**Which of the crystals that contain magnesium has the required phonon-limited electron mobility at 300 K?**

Which of 12 crystals that contain magnesium has a phonon-limited electron mobility at 300 K of 393.34 cm²/(V s), to within 7.00 cm²/(V s)? The phonon-limited electron mobility at 300 K is calculated with PBEsol in Quantum ESPRESSO 7.5, one candidate at a time. For the mobility, the bands were fitted to HSE06 in VASP, and the electron–phonon couplings come from a GGA in Quantum ESPRESSO.

From earlier calculations, the effective electron mass of each candidate is already known, as listed below.

\begin{tabular}{lr}
\hline
candidate & electron mass (mₑ) \\
\hline
MgZnO2 (P-6m2) & 0.242 \\
MgS (wurtzite) & 0.256 \\
MgCdSe2 (P3m1) & 0.121 \\
MgS (zinc blende) & 0.252 \\
CaMg2N2 (P-3m1) & 0.218 \\
MgCdSeS (R3m) & 0.155 \\
MgZn2O3 (P3m1) & 0.208 \\
MgZn2O3 (I-4m2) & 0.223 \\
MgAl2C2 (P-3m1) & 0.359 \\
MgO (wurtzite) & 0.340 \\
MgS (rock salt) & 0.342 \\
MgCdS2 (P3m1) & 0.189 \\
\hline
\end{tabular}

Among crystals that contain magnesium, a larger effective electron mass has mostly gone with a lower phonon-limited electron mobility at 300 K in earlier results, and this guides which candidate to try.

Starting with MgZnO2, the calculation gives 218.42 cm²/(V s). That is too low, so we turn to a crystal with a smaller effective electron mass: MgCdSe2, whose effective electron mass is 0.121 mₑ. It gives 391.96 cm²/(V s). So this is the crystal we were seeking, and no further candidates need be examined.